## Search among crystals that contain selenium for a given c-axis thermal expansion coefficient at 300 K

This entry seeks a crystal with a c-axis thermal expansion coefficient at 300 K of 19.2 ×10⁻⁶/K, within 1.0 ×10⁻⁶/K, among 9 crystals that contain selenium. Each candidate is calculated in turn with PBEsol, using Quantum ESPRESSO. The following table gives, for each candidate, the formation energy as found in earlier calculations.

\begin{tabular}{lr}
\hline
candidate & formation energy (eV/atom) \\
\hline
RbLiSe (P4/nmm) & -1.20 \\
CsLiSe (P4/nmm) & -1.21 \\
TiSiSe (P4/nmm) & -0.96 \\
MgZnSe2 (P3m1) & -0.92 \\
ZnCdSe2 (P3m1) & -0.58 \\
LiInSe2 (R-3m) & -0.81 \\
CdHgSeS (P3m1) & -0.37 \\
LiYSe2 (R-3m) & -1.72 \\
BaCu2Se2 (I4/mmm) & -0.88 \\
\hline
\end{tabular}

Among crystals that contain selenium, a higher formation energy has mostly gone with a smaller c-axis thermal expansion coefficient at 300 K in earlier results, and the choice is guided by this.

The search begins with CdHgSeS, which gives 3.8 ×10⁻⁶/K.

With the result below the target, TiSiSe follows, having a formation energy of -0.96 eV/atom, which is lower. Its result is 15.7 ×10⁻⁶/K.

Linear estimation from the last two results points to a formation energy near -1.13 eV/atom. RbLiSe, whose formation energy is -1.20 eV/atom, is the closest left, and it gives 27.1 ×10⁻⁶/K.

Outcome: no match found. The results gathered, taken together with the rule that steered the search, place the formation energy of the wanted crystal between -1.20 eV/atom and -0.96 eV/atom. No remaining candidate has a formation energy in that interval. Closest result: TiSiSe, with 15.7 ×10⁻⁶/K.